We look for the biaxial strain in its plane that brings the mean nearest-neighbour distance of ZrHfSe2S2 (single layer) to 2.627 Å, within 0.001 Å, calculating each setting with PBE in Quantum ESPRESSO 7.5. The settings available for the runs are -1, 0, +1 and +2 %, and no others.

The first run, at 0 %, gives 2.611 Å.

The current value is too low. From physics, stretching a crystal usually moves its atoms apart. That points us to +1 %, and the run gives 2.619 Å.

From the last two runs, a linear estimate points to +2.0 %. Rounding to the nearest available setting, we run at +2 % and obtain 2.627 Å.

That result is close enough to the target of 2.627 Å, and we stop after three runs.